For Si3GeO8 (C2), we look for the biaxial strain in the (001) plane that gives a volume per atom of 16.106 Å³ within 0.060 Å³. The volume per atom is calculated with SevenNet-l3i5, using SevenNet 0.13.0. Only the following settings can be used in a run: -2, -1, 0, +1 and +2 %.

We start at +1 %. The result is 15.747 Å³.

The next run uses +2 % and gives 16.081 Å³. This choice follows from two facts: the value so far is too low, and stretching a crystal usually gives it more volume. This is within the tolerance, so the search ends.